Here the search runs over 11 crystals of space group R3m, seeking a volume per atom of 21.3 Å³ within 0.6 Å³. We compute one candidate at a time, with GFN1-xTB in tblite 0.8.0. As a guide, the following table lists the mean atomic mass of each candidate, which is known beforehand.

\begin{tabular}{lr}
\hline
candidate & mean atomic mass (u) \\
\hline
In4As3N & 87 \\
GaIn3BN5 & 50 \\
CuAgBr2 & 83 \\
Si5Ge2Sn3 & 64 \\
B5SbAsP3 & 34 \\
In7As3P4 & 82 \\
In5B2As3P4 & 67 \\
Si3Ge4Sn2C & 62 \\
B5SbAs2P2 & 39 \\
AlGa4As3P2 & 59 \\
TaSi8SnC10 & 32 \\
\hline
\end{tabular}

The choice is guided by what earlier results show for crystals of space group R3m, namely that a higher mean atomic mass mostly comes with a larger volume per atom.

We start with In7As3P4, whose volume per atom comes out as 27.1 Å³.

Too high. The next candidate, Si5Ge2Sn3, has a lower mean atomic mass (64 u) and gives 25.4 Å³.

That is too high, so next we take a crystal with a lower mean atomic mass: GaIn3BN5, whose mean atomic mass is 50 u. It gives 14.0 Å³.

A straight line through the last two results puts the target at a mean atomic mass of about 59 u. Of the candidates left, AlGa4As3P2 comes nearest (59 u), and it gives 22.9 Å³.

There is no match, then. According to both the search rule and the results in hand, the crystal we want ought to have a mean atomic mass somewhere between 50 u and 59 u. None of the untried candidates lies between those values. Of everything computed, AlGa4As3P2 came closest, at 22.9 Å³.